Using VASP 6.6.1 with PBEsol0, we calculate the band gap of 9 crystals of three elements one at a time until one comes within 0.200 eV of 7.140 eV. Before these calculations, all structures were relaxed with HSE06.

The mean atomic mass is already known for each candidate and is listed below.

| candidate | structure | mean atomic mass (u) |
|---|---|---|
| CsBaI3 | Cmcm | 130.2 |
| CsSnI3 | Cmcm | 126.5 |
| Pb2TeS | R-3m | 143.5 |
| Pb2SeS | R-3m | 131.4 |
| CsCaI3 | Cmcm | 110.7 |
| ZrSiS4 | I4_1/amd | 41.3 |
| CsPbI3 | Cmcm | 144.2 |
| Si2N2O | Cmc2_1 | 20.0 |
| LiTaO3 | R3c | 47.2 |

Looking at earlier results for crystals of three elements, a higher mean atomic mass usually comes with a smaller band gap. The search makes use of this.

Starting with CsCaI3, the calculation gives 5.242 eV.

The last result is too low, which points to a crystal with a lower mean atomic mass. For LiTaO3, with 47.2 u, we get 5.976 eV.

With the result below the target, we try Si2N2O, whose mean atomic mass of 20.0 u is lower. Its result is 7.248 eV.

It therefore matches the target of 7.140 eV, and the search is complete.